### Selecting one of the crystals that contain cadmium by its volume per atom

Among 16 crystals that contain cadmium, I looked for one with a volume per atom of 22.748 Å³ within 0.400 Å³, calculating the volume per atom with PET-MAD-S 1.6 in UPET 0.3.1 for one candidate at a time.

The mean atomic mass of each candidate is already known and is listed in the table below.

```
candidate,structure,mean atomic mass (u)
Al4Cd2Se7S,R3m,65.54
CdPbTeSe,R3m,131.55
CdGeAs2,I-42d,83.72
LaCd4,I4/mmm,117.71
Zn2CdSeS2,P3m1,64.38
Zn3Cd3Se2S4,P3m1,68.30
CdSnP2,I-42d,73.27
TiCd,P4/nmm,80.14
ZnCd4Te5,R3m,115.30
Zn5CdTe5S,P3m1,92.45
Zn2CdS3,P3m1,56.56
SrCd2P2,P-3m1,74.88
Cd4TeSeS2,Pm,90.04
CdSiP2,R3m,50.61
Be2Cd4Te5Se,Pmm2,98.72
CdPdSi,Fmmm,82.30
```

Earlier results for crystals that contain cadmium show that those with a higher mean atomic mass mostly have a larger volume per atom. I used this trend to guide the choice of candidates.

The search opened with CdSiP2, which yielded 22.005 Å³. That is too low. Moving to a higher mean atomic mass, I calculated Zn2CdSeS2, whose mean atomic mass is 64.38 u, and found 22.511 Å³. With this result inside the tolerance, I identified this crystal as the one sought.